We determine the share of Si replaced by Sn for which the Grüneisen parameter of Mg2Si (antifluorite) comes to 1.44, within 0.01, by a sequence of calculations with PBEsol in VASP. At settings other than 0, 25, 50, 75 and 100 %, no runs could be done.

The first run, at 0 %, gives 1.35. At the outermost setting the first result falls short of the target. The remaining candidates all lie on one side of it, so 50 % follows, with the result 1.39. The last step went in the right direction but not far enough. The next run is at 100 %, further along, and gives 1.44. The result therefore agrees with the target of 1.44 within the tolerance, and no further run is needed.